The question was which of 14 crystals of two elements had a Debye temperature of 508.14 K, within 20.00 K. The Debye temperature was calculated with PBEsol in the unnamed code, one candidate at a time. Values of the volume per atom, known for each candidate from earlier work, are given in the table below.

\begin{tabular}{lrr}
\hline
candidate & structure & volume per atom (Å³) \\
\hline
InPd5 & R32 & 15.27 \\
Co4W & I4/m & 11.15 \\
Mn3As & Pm-3n & 11.24 \\
Rh2Ru & Immm & 13.43 \\
ThAu & Cmcm & 25.12 \\
MoH2 & fluorite & 6.95 \\
NiMo3 & Pm-3n & 14.09 \\
SrCa7 & P-6m2 & 42.08 \\
MoP2 & Cmc2\_1 & 14.36 \\
Cd3Pd & Cu3Au type & 18.02 \\
Re2W3 & R-3m & 15.27 \\
Al3Rh & Cu3Au type & 14.18 \\
PbS & rock salt & 25.70 \\
WN & WC type & 10.06 \\
\hline
\end{tabular}

The selection was guided by earlier results for crystals of two elements, in which the Debye temperature was mostly lower where the volume per atom was larger.

The first crystal calculated was Cd3Pd. Its Debye temperature came out at 217.71 K. This was too low, so a crystal with a smaller volume per atom was taken next: MoH2, whose volume per atom was 6.95 Å³. It gave 614.64 K. A straight line through the last two results put the target at a volume per atom of about 9.92 Å³. Of the candidates left, WN came nearest, at 10.06 Å³, and it gave 515.41 K. This crystal was therefore the one sought, and the search ended after three runs.